## Finding a target formation energy within crystals that contain carbon

Which of 10 crystals that contain carbon has a formation energy of -0.4316 eV/atom, within 0.0400 eV/atom? The formation energy is calculated for one candidate at a time with PET-OMat-S in UPET. The table below lists the mean nearest-neighbour distance of the candidates, as obtained in earlier calculations.

\begin{tabular}{lrr}
\hline
candidate & structure & mean nearest-neighbour distance (Å) \\
\hline
TiAlMoC & P-3m1 & 2.2790 \\
Ti2Si3C5 & P3m1 & 1.9315 \\
V6AlSiC4 & P-6m2 & 2.1275 \\
TaNbCN & Cm & 2.2402 \\
Ni3C & P6\_322 & 1.8846 \\
NbV3C4 & Cmmm & 2.1031 \\
RuBC & P-6m2 & 1.9182 \\
Si3GeSn2C4 & P3m1 & 2.0322 \\
TiSi3SnC3 & P3m1 & 2.0057 \\
La3AlC & Pm-3m & 2.8146 \\
\hline
\end{tabular}

The choice of the next candidate follows a tendency seen in earlier results for crystals that contain carbon, where a larger mean nearest-neighbour distance mostly goes with a lower formation energy. We start with V6AlSiC4, which gives -0.5534 eV/atom. Since the result is too low, the next candidate should have a smaller mean nearest-neighbour distance. We choose Si3GeSn2C4, with 2.0322 Å, and obtain 0.4630 eV/atom. A linear estimate from the last two results places the target near a mean nearest-neighbour distance of 2.1161 Å. The closest remaining candidate is NbV3C4 (2.1031 Å), which yields -0.4389 eV/atom. No further crystals need to be examined, since this one meets the target within the tolerance.